Which of 13 crystals that contain aluminium has a band gap of 2.583 eV, within 0.100 eV? The band gap is calculated for one candidate at a time, with PW91 in GPAW 26.7.0. The mean nearest-neighbour distance of each candidate, known from earlier calculations, is listed in the following table.

\begin{tabular}{lrr}
\hline
candidate & structure & mean nearest-neighbour distance (Å) \\
\hline
TiAl2Co & Heusler & 2.63 \\
GaAlN2 & P-4m2 & 1.93 \\
AlN & wurtzite & 1.90 \\
Al2Cu & antifluorite & 2.51 \\
Al4C3 & R-3m & 1.98 \\
Mn2AlW & Heusler & 2.55 \\
Al3Co2Rh & P-3m1 & 2.48 \\
AlAs & wurtzite & 2.48 \\
AlGaIn2O6 & P-6m2 & 1.99 \\
ScAl3 & Cu3Au type & 2.90 \\
AlAu2Sn & P-6m2 & 2.76 \\
AlGa3P4 & Pmm2 & 2.39 \\
LaAlO3 & cubic perovskite & 2.07 \\
\hline
\end{tabular}

In the earlier results for crystals that contain aluminium, the band gap was mostly smaller for crystals whose mean nearest-neighbour distance is larger. This trend guided the order in which candidates were examined.

The first candidate is AlAs, and its band gap comes out as 1.690 eV. The last value lies below the target. Moving to a smaller mean nearest-neighbour distance, AlGa3P4 (2.39 Å) is calculated, and 1.586 eV is obtained. For AlGa3P4, the value moves away from the target, which shows that the mean nearest-neighbour distance is not the only factor. The search is continued nonetheless. Since the value is too low, a candidate with a smaller mean nearest-neighbour distance is chosen. AlGaIn2O6 (1.99 Å) gives 1.600 eV. A crystal with a smaller mean nearest-neighbour distance is required, as the last value is too low. AlN, whose mean nearest-neighbour distance is 1.90 Å, yields 4.067 eV. A straight line through the last two results puts the target at a mean nearest-neighbour distance of about 1.95 Å. Of the remaining candidates, GaAlN2 comes closest (1.93 Å), and it gives 2.601 eV. The target of 2.583 eV is matched within the tolerance by this crystal, and the search was closed after five runs.